r2SCAN+rVV10 calculations in VASP are run on 11 crystals of space group P4mm, one at a time, until one shows a minimum direct gap of 2.46 eV within 0.08 eV. The table lists the formation energy of each candidate, taken from earlier calculations.

| candidate | formation energy (eV/atom) |
|---|---|
| MgZrO3 | -3.1037 |
| MgSn5Se6 | -0.4335 |
| MgSn5O6 | -1.6192 |
| MgSn5S6 | -0.5649 |
| LiGaO2 | -1.7480 |
| MgCdSn2O4 | -1.6093 |
| BaSrTi2O6 | -3.5514 |
| PbTiO3 | -2.6440 |
| Zn2GeSn3O6 | -1.2893 |
| GeSnS2 | -0.2517 |
| GePbSe2 | -0.2287 |

In earlier results on crystals of space group P4mm, the minimum direct gap was mostly smaller for those with a higher formation energy. This trend guides the choice.

GePbSe2 is calculated first and gives 0.85 eV.

Since the value falls short of the target, we pick PbTiO3, with a lower formation energy of -2.6440 eV/atom. Its result is 2.42 eV.

With this result, the crystal fits the target of 2.46 eV, and no further candidates are needed. The search took two runs.